### Strain along [001] under uniaxial stress required for a target volume per atom in TiPd (Pmma)

Calculations with HSE06 in the unnamed code were used to find the strain along [001] under uniaxial stress at which the volume per atom of TiPd (Pmma) came to 15.333 Å³, to within 0.006 Å³. Runs were available for -1, -0.5, 0, +0.5 and +1 %, and only for these.

Starting at +1 %, the calculation returned 15.427 Å³.

The result up to this point was too high, and stretching a crystal usually gives it more volume. The search accordingly moved to 0 %, where the value was 15.363 Å³.

A linear estimate from the last two runs put the target at about -0.47 %. The run was made at -0.5 %, the closest setting available, and gave 15.332 Å³.

With this the target of 15.333 Å³ was met within the tolerance, and the search stopped.

The runs described above are listed below in the order in which they were carried out.

```
strain (%)  volume per atom (Å³)
1                         15.427
0                         15.363
-0.5                      15.332
```